I want to find the biaxial strain in the (111) plane at which GaIn3P4 (P-43m) has an in-plane stress of −1.601 GPa, within 0.300 GPa. For this, I run SevenNet-l3i5 calculations in SevenNet. The set of settings I can compute is fixed to -2.4, -1.2, +1.2 and +2.4 %, and no other setting can be checked.

I begin with a run at +2.4 % and obtain 3.138 GPa. The result so far is too high. Since more stretching needs more tensile stress, I move to −1.2 %, which gives −1.622 GPa. The result lies within the tolerance. I end the search after two runs. Interpolating the results, exactly −1.601 GPa corresponds to about −1.18 %.